Finding the share of In replaced by Al that gives GaIn4As5 (Cm) a prescribed mean nearest-neighbour distance

For GaIn4As5 (Cm), the mean nearest-neighbour distance depends on the share of In replaced by Al. The aim is to find the setting that gives 2.5671 Å within a tolerance of 0.0060 Å, and PET-MAD-S 1.6+D3(BJ) calculations in UPET 0.3.1 are used for this. It is assumed that runs are possible at 0, 37.5, 50, 75 and 100 % and at no other settings.

A first run is made at 100 %, and a value of 2.4448 Å is obtained. The first run was made at the extreme setting, and the value obtained is too low. Only settings on one side remain, so 75 % is taken next. It gives 2.4559 Å. As the previous step was correct in direction but short of the target, the next run is made at 50 %, giving 2.4823 Å. The change was in the right direction but too small. A run at 37.5 %, further along, yields 2.4954 Å. The target has been approached but not reached. Continuing in the same direction, 0 % is chosen, and 2.5700 Å is obtained. The result agrees with the target within the tolerance, so the search is stopped after five runs. Interpolation between the calculated points places exactly 2.5671 Å at roughly 1.5 %.